The question is at what biaxial strain in the (001) plane the strain normal to the plane of HfTiO4 (Cmmm) equals 0.5 %, give or take 0.1 %. Each run is a PBEsol calculation in Quantum ESPRESSO 7.5. Only a fixed set of settings can be run here: -1.6, -0.8, +0.8 and +1.6 %.

The first run, at -1.6 %, gives 1.1 %. The value so far is too high. Since a crystal that is stretched in a plane usually gets thinner across it, the next setting to try is +0.8 %. It gives -0.5 %. The last two runs, joined by a straight line, point to about -0.70 %. So the next run is at -0.8 %, the nearest setting available, and it gives 0.5 %. That is within the tolerance, so the search stops here.